The pressure is sought at which the lattice parameter c of GeO2 (rutile) reaches 2.8771 Å, within 0.0020 Å. This is answered by calculations with MACE-MPA-0 in MACE. No settings other than 0, 3, 6, 9 and 12 GPa can be used for the runs.

At 0 GPa, a first value of 2.9086 Å is obtained.

3 GPa is chosen next. The reason is that the current value is too high and pressure usually shortens the lattice parameters. The run at 3 GPa gives 2.9014 Å.

The last two runs are joined by a straight line. It meets the target at about 13.1 GPa. At 12 GPa, the nearest setting, 2.8778 Å is found.

The result is close enough to 2.8771 Å, and the search is complete.